**Finding the thickness of a film with (110) faces that gives ZnS (zinc blende) a chosen electron affinity**

I tried to determine the thickness of a film with (110) faces at which ZnS (zinc blende) reaches an electron affinity of 3.78 eV, allowing a deviation of 0.02 eV. All runs were done with PBE in GPAW. My calculations are limited to the settings 3.9, 7.7, 11.6 and 15.4 Å.

For a starting point I chose 3.9 Å. This gave 3.33 eV. Since I had started at one end of the range and the result was too low, I could only move in one direction. I chose 11.6 Å next, and it gave 3.79 eV. Because this result is within the tolerance of the target, I did not need any further runs.